# Picking out a crystal of wanted mean nearest-neighbour distance from crystals that contain copper

Target: a mean nearest-neighbour distance of 1.9318 Å, within 0.0200 Å, from a pool of 15 crystals that contain copper. Each run covers one candidate, using PBEsol in SIESTA 5.4.2. Each candidate's mean atomic mass is known beforehand and given below.

```
candidate   structure  mean atomic mass (u)
RbNaCuBr4       I-4m2                  70.2
CuAu7           Fm-3m                 180.3
Al4Co2CuPt         P1                  60.6
Cu2AgSn          Pmm2                  88.4
Ga2Cu          P4/mmm                  67.7
NbAlCuAg         P4mm                  72.8
MnCuSb          I-4m2                  80.1
La2CuHgSb4      P-4m2                 128.6
Ta2AlCu          Pmmm                 113.1
CuS              C2/c                  47.8
CuAg2Sn        Pmn2_1                  99.5
CuPdSn8          C222                 112.0
Li2CuO2          Immm                  21.9
NiCu2Ru2         Immm                  77.6
Cr4AlCuS8       F-43m                  39.6
```

The choice is guided by earlier results for crystals that contain copper: where the mean atomic mass is higher, the mean nearest-neighbour distance is mostly larger as well. For Al4Co2CuPt, the first candidate, the result is 2.4155 Å. Above target, so we choose a lower mean atomic mass. Li2CuO2 (21.9 u) gives 1.9414 Å. That matches the target of 1.9318 Å, and the search among crystals stops here.